For Nb3AlC2 (P6_3/mmc), the biaxial strain in the (0001) plane is sought that gives a density of 6.95 g/cm³ to within 0.02 g/cm³. Each setting is evaluated with r2SCAN in the unnamed plane-wave code. Runs can be carried out at -2, -1, 0, +1 and +2 %, and at no other settings.

The search begins at -1 %, where the result is 6.87 g/cm³. It is known that stretching a crystal usually lowers its density. With the current value too low, the search therefore continues at -2 %, where the result is 6.96 g/cm³. The result is close enough to the target value of 6.95 g/cm³, so the search ends after two runs.